### Searching crystals with the zinc-blende structure for a wanted band gap

Among 10 crystals with the zinc-blende structure, we look for a band gap of 0.67 eV. A deviation of up to 0.06 eV is accepted. Candidates are calculated one by one with PBEsol+D3(BJ), using VASP 6.6.1.

We already know the mean nearest-neighbour distance of every candidate from earlier calculations. Here they are.

```
candidate  mean nearest-neighbour distance (Å)
SnC                                      2.173
InAs                                     2.611
GaP                                      2.334
GaAs                                     2.427
CdTe                                     2.777
AlP                                      2.350
BP                                       1.944
TlAs                                     2.670
AlAs                                     2.438
BeO                                      1.638
```

In crystals with the zinc-blende structure, mean nearest-neighbour distance and band gap mostly move in opposite directions: a larger mean nearest-neighbour distance goes with a smaller band gap. Earlier results show this, and we use it here.

The first candidate is BP. Its band gap comes out at 1.08 eV.

Above the target. Next candidate: SnC, with a larger mean nearest-neighbour distance of 2.173 Å. Result: 0.83 eV.

A straight line through the last two results reaches the target at a mean nearest-neighbour distance near 2.320 Å. The closest candidate still left is GaP (2.334 Å), which gives 1.41 eV.

For GaP, the value moved the wrong way. The mean nearest-neighbour distance alone does not decide the result. We continue. Since the result is too high, we choose a crystal with a larger mean nearest-neighbour distance. This is GaAs, at 2.427 Å. Its result is 0.65 eV.

This is the crystal we wanted. It took four runs.